# Screening crystals of four elements by volume per atom

Among 11 crystals of four elements, we seek one with a volume per atom of 27.0 Å³, allowing a deviation of 0.7 Å³. Each candidate is calculated separately with PET-MAD-S 1.6+D3(BJ), using UPET. Each candidate's mean atomic mass was already known, and these values are collected below.

```
candidate     structure  mean atomic mass (u)
Ba2ZrSnO6        P4/mmm                    58
MgZnCd2Te4          I-4                   103
Ba2TiPbO6         Fm-3m                    63
YSc2AlN4            R3m                    33
AlGaIn2P4            Cm                    56
Ga4Tl4Se7S           Pm                   105
Cs3CdPb2F9        P-3m1                    73
Y2ScInN4           C2/m                    49
MgAlGaSe4           I-4                    62
Cs2Cd2Br3Cl3       Pmm2                    84
LaAgSeO          I4_1md                    85
```

Among crystals of four elements, earlier results indicate that a higher mean atomic mass mostly goes with a larger volume per atom, so the search was steered by the mean atomic mass of each candidate.

A first calculation, for Y2ScInN4, returns 13.1 Å³. To bring the value up, the search turns to LaAgSeO, which has a higher mean atomic mass of 85 u. Its result is 20.0 Å³. Being below the target, this calls for a higher mean atomic mass. The next candidate is therefore Ga4Tl4Se7S, whose mean atomic mass of 105 u leads to 27.0 Å³. That result matches the target of 27.0 Å³, so this crystal is the one that was sought.